The question here is which pressure gives WC3O8 (C2) a density of 5.186 g/cm³, to within 0.030 g/cm³. Calculations with PBEsol, run in VASP 6.6.1, are used to answer it. The possible settings for a run are limited to 0, 4, 8 and 16 GPa, so the answer has to be found among these values.

At 16 GPa, the starting point, the calculation gives 5.772 g/cm³. So far the result is too high. It is known that pressure raises the density. The search therefore continues with 8 GPa, and the calculation returns 5.513 g/cm³.

Assuming a straight-line dependence through the last two runs, the target would be met at about -2.1 GPa. At 0 GPa, the nearest available setting, the result is 5.189 g/cm³. This value satisfies the tolerance, so the protocol stops at this point.